For AlGaO3 (R3c), the aim is a minimum direct gap of 4.019 eV, within 0.040 eV, and the quantity to be varied is the biaxial strain in the (0001) plane. The calculations were carried out at the WC level in SIESTA 5.4.2. Structural relaxation had been carried out in advance with LDA. Calculations are, however, available only at 0, +1.2, +2.4 and +3.6 %, so the answer must be drawn from these settings alone.

The first run, at 0 %, gives 4.219 eV. +1.2 % is taken next, because the first run, made at the outermost setting, returned a value that was too high and so left only one direction open. The value at +1.2 % is 4.024 eV. This agrees with the target of 4.019 eV to within the tolerance, and the search ends after two runs.